# Crystals that contain magnesium with a target bulk modulus: a computational search

We search 15 crystals that contain magnesium for a bulk modulus of 177 GPa, allowing a tolerance of 5 GPa. Each candidate is treated individually with MACE at the MACE-MPA-0 level. Previously calculated values of the mean nearest-neighbour distance are available for all candidates and are reported in the table that follows.

| candidate | structure | mean nearest-neighbour distance (Å) |
|---|---|---|
| MgZr2ZnO6 | R3 | 2.0500 |
| MgCu2SiO4 | P-3m1 | 1.8607 |
| Mg2Ge2As3P | C2 | 2.4465 |
| Mg3Si2GeAs6 | P31m | 2.4265 |
| Mg2ZnCdSe4 | I-42m | 2.5507 |
| MgZnNiAu | P4/mmm | 2.6469 |
| MgZn3Si4N8 | P1 | 1.8337 |
| Mg2ZnCd3Te2Se4 | Cm | 2.6280 |
| LuMg2 | cubic Laves | 3.1568 |
| MgRuO3 | R3c | 2.0048 |
| MgZn5O6 | P31m | 1.9967 |
| MgZn4O5 | R-3m | 2.1550 |
| Mg6Te5Se | P3m1 | 2.7578 |
| Mg5CdSe4S2 | Cm | 2.5249 |
| MgAl10In | C2/m | 2.8558 |

As earlier results for crystals that contain magnesium show, candidates whose mean nearest-neighbour distance is larger usually have a bulk modulus that is lower. The search is steered by this trend.

We begin with MgAl10In, for which the bulk modulus comes out as 72 GPa. With the result too low, MgZn4O5 is selected for its smaller mean nearest-neighbour distance (2.1550 Å). Its calculated value is 174 GPa. With this result, the desired crystal has been found after two runs in total.